### Target density of SrO (rock salt): scan in pressure

At which pressure does SrO (rock salt) reach a density of 5.495 g/cm³, within 0.050 g/cm³? This is determined by calculations with SevenNet-0+D3(BJ) in SevenNet 0.13.0. Calculations are available only at 0, 5, 10 and 20 GPa.

The first run, at 5 GPa, gives 5.272 g/cm³. Value so far: too low. Physically, pressure raises the density. The search therefore moves to 20 GPa, with the result 5.927 g/cm³. A straight line through the last two runs reaches the target at about 10.1 GPa. The nearest available setting is 10 GPa, which gives 5.517 g/cm³. That lies within the tolerance, so no further runs are made.